**Screening crystals that contain oxygen by mean nearest-neighbour distance**

Among 9 crystals that contain oxygen, you look for a mean nearest-neighbour distance of 1.9330 Å, with a tolerance of 0.0100 Å. The calculations run one by one in the unnamed plane-wave code with r2SCAN+D3(BJ)-ATM. Here is the known mean atomic mass of each candidate.

```json
[
  {"candidate": "Ba2TaBiO6 (C2/m)", "mean atomic mass (u)": 76},
  {"candidate": "ZrSi3O8 (Cmmm)", "mean atomic mass (u)": 25},
  {"candidate": "KBrO3 (R3m)", "mean atomic mass (u)": 33},
  {"candidate": "ZnO (P4_2/mnm)", "mean atomic mass (u)": 41},
  {"candidate": "ZrHf2Si4SnO16 (Immm)", "mean atomic mass (u)": 39},
  {"candidate": "GaInAg2O4 (C2/m)", "mean atomic mass (u)": 58},
  {"candidate": "CuO (P4_2/mnm)", "mean atomic mass (u)": 40},
  {"candidate": "La4N2O3 (Pnnm)", "mean atomic mass (u)": 70},
  {"candidate": "SrCaTi2O6 (I-42m)", "mean atomic mass (u)": 32}
]
```

Among crystals that contain oxygen, those with a higher mean atomic mass mostly have a larger mean nearest-neighbour distance in earlier results, and this guides our choice.

You start with GaInAg2O4, which gives 2.0418 Å. That is too high, so the next candidate has a lower mean atomic mass: CuO, with 40 u. It gives 1.8967 Å. A linear estimate from the last two results points to a mean atomic mass near 45 u. The closest remaining candidate is ZnO (41 u), which yields 1.9340 Å. That matches the target of 1.9330 Å, and the search ends after three runs.